Calculations with PBE in GPAW are used to find the pressure that gives NbW (Cmmm) a Fermi velocity of 7.018 ×10⁵ m/s, with a tolerance of 0.040 ×10⁵ m/s. Runs are available at 0, 3, 6, 9 and 12 GPa and at no intermediate or further settings.

The run at 6 GPa is the first and gives 7.369 ×10⁵ m/s. This is too high. Since one run does not show which direction to go, a second run is made at 3 GPa. It gives 7.185 ×10⁵ m/s. A linear estimate from the last two results gives about 0.3 GPa. The closest setting that can be used is 0 GPa, and it gives 6.999 ×10⁵ m/s. This is sufficiently close to the target of 7.018 ×10⁵ m/s, so the search ends after three runs.